PBEsol calculations in Quantum ESPRESSO, done one candidate at a time, are used to find which of 8 crystals of space group R-3m that contain nitrogen has a phonon-limited electron mobility at 300 K within 20.0 cm²/(V s) of 205.9 cm²/(V s). Mobilities combine HSE06 bands (VASP) with GGA electron–phonon couplings (Quantum ESPRESSO). The following table collects the effective electron mass of the candidates, as obtained in earlier calculations.

| candidate | electron mass (mₑ) |
|---|---|
| CdGeN2 | 0.11 |
| ScAl2InN4 | 0.48 |
| ScAl2GaN4 | 0.46 |
| YScAl2N4 | 0.33 |
| GaAlN2 | 0.32 |
| NaSbN2 | 0.19 |
| ScAlN2 | 0.35 |
| Y2ScGaN4 | 0.30 |

The choice is guided by earlier results for crystals of space group R-3m that contain nitrogen, in which a larger effective electron mass mostly goes with a lower phonon-limited electron mobility at 300 K.

First, CdGeN2 is calculated, with a result of 979.5 cm²/(V s).

Because the last result is too high, the next choice is ScAl2InN4, a crystal with a larger effective electron mass (0.48 mₑ). It gives 212.0 cm²/(V s).

The result is within the tolerance, so this is the crystal we were looking for.